Choice of shear strain between [110] and [001] for a target minimum direct gap of BaSnO3 (cubic perovskite)

The minimum direct gap of BaSnO3 (cubic perovskite) should reach 1.21 eV, within 0.01 eV. The shear strain between [110] and [001] needed for this is found by PBEsol calculations in VASP 6.6.1. Runs can be made at 0, +1.5, +3 and +4.5 % and at no other settings.

A first run at 0 % gives 1.31 eV. With the value of the first run too high at the extreme setting, the search can proceed in one direction only. It continues with +3 %, giving 1.21 eV. At +3 %, with 1.21 eV, the target is met. In total, two runs were needed.